## The density of states near the Fermi level of Ti3Te4 (C2/m) as a function of biaxial strain in the (001) plane

My aim in this section is to find the biaxial strain in the (001) plane at which Ti3Te4 (C2/m) attains a density of states near the Fermi level of 0.94 states/eV per atom, to within 0.01 states/eV per atom. The calculations were done with PBE, using CP2K. Calculations are available only at the following settings: -1, -0.5, 0, +0.5 and +1 %.

A first calculation at 0 % yields 0.91 states/eV per atom.

Being below the target, this result calls for a second run to establish the direction. At +0.5 % I obtain 0.94 states/eV per atom. This meets the target of 0.94 states/eV per atom within the tolerance, which concludes the search.